## Matching a set formation energy within crystals that contain selenium

Using rev-vdW-DF2 in Quantum ESPRESSO, the formation energy is calculated candidate by candidate until one of the 9 crystals that contain selenium comes within 0.0200 eV/atom of −0.3810 eV/atom. From earlier calculations, the candidates have the following values of the volume per atom.

```
candidate     structure  volume per atom (Å³)
Pb4Bi4Te5Se5         Pm                31.766
NbSeS             P-3m1                20.457
Ge3Te2Se           P3m1                26.054
Sb4SeS            P-3m1                27.572
Mo4Te5SeS2         P3m1                22.814
Sn3Se5S            P3m1                25.804
CdSnTeSe          P-6m2                36.194
ScGeSbSe4           R3m                24.882
Cd2Bi2Se5         P-3m1                26.382
```

Within crystals that contain selenium, earlier results point to a higher formation energy for those with a larger volume per atom, in most cases. This serves as a guide in the search.

The search begins with ScGeSbSe4, which gives −0.7616 eV/atom. The result falls short of the target. Moving to a larger volume per atom, the next candidate is Pb4Bi4Te5Se5 (31.766 Å³), which gives −0.3672 eV/atom. That makes it the crystal sought, and the search stops after two runs.